Here it is shown how one of 10 crystals of space group P4/mmm can be found with a linear thermal expansion coefficient at 300 K within 0.90 ×10⁻⁶/K of 14.94 ×10⁻⁶/K. Each calculation is made with PBEsol in VASP and covers a single candidate.

Earlier calculations have provided the bulk modulus of all candidates. They are collected in the following table.

\begin{tabular}{lr}
\hline
candidate & bulk modulus (GPa) \\
\hline
Sc2SbP & 84 \\
LuBi2BrO4 & 77 \\
KCu4S3 & 54 \\
GaAlN2 & 249 \\
K2PtCl4 & 14 \\
TaNbMo2 & 242 \\
ZnNi & 172 \\
ZnNiAu2 & 172 \\
AuPt & 228 \\
Ti2RuMo & 210 \\
\hline
\end{tabular}

Among crystals of space group P4/mmm, a higher bulk modulus has mostly been found together with a smaller linear thermal expansion coefficient at 300 K in earlier results. The search is guided by this rule.

A value of 29.86 ×10⁻⁶/K is obtained for KCu4S3, the first candidate. This result is too high, so a crystal with a higher bulk modulus is chosen next: ZnNi, whose bulk modulus is 172 GPa. It gives 12.95 ×10⁻⁶/K. A lower bulk modulus should bring the value up, so Sc2SbP is chosen, with 84 GPa. Its result is 12.92 ×10⁻⁶/K. The result for Sc2SbP has moved away from the target, against the rule of thumb. So bulk modulus is not all that counts, and the search is continued. A lower bulk modulus should bring the value up, so LuBi2BrO4 is chosen, with 77 GPa. Its result is 14.46 ×10⁻⁶/K. With this crystal the target is reached, so no further candidates need to be calculated.